What share of Mg replaced by In brings Na2MgPb (P6_3/mmc) to the wanted density

Problem: find the share of Mg replaced by In for which the density of Na2MgPb (P6_3/mmc) is 4.1 g/cm³, within 0.1 g/cm³. Method: calculations with PET-OMAD-S, carried out in UPET 0.3.1. Runs are possible at 0, 25, 50, 75 and 100 % and at no other setting.

A first run is made at 50 %, and it gives 4.6 g/cm³. The value is above the target. With only one run, the direction is not yet known, so we try 0 % as well and obtain 4.1 g/cm³. This meets the target of 4.1 g/cm³ within the tolerance, and the search ends.